### Mean nearest-neighbour distance of HgCdTe2 (P3m1) as a function of biaxial strain in the (0001) plane

At which biaxial strain in the (0001) plane does the mean nearest-neighbour distance of HgCdTe2 (P3m1) come to 2.809 Å, within 0.001 Å? Runs with LDA in CP2K 2026.2 were made to find out. Runs were possible only at the following settings: 0, +0.5, +1 and +1.5 %.

At 0 %, the first run gave 2.798 Å. The value so far was too low. Since stretching a crystal usually moves its atoms apart, the next run used +0.5 %, which gave 2.804 Å. A straight line through the last two runs reached the target at about +0.92 %. The nearest setting available, +1 %, gave 2.809 Å. With this the target was reached within the tolerance. The search took three runs in total.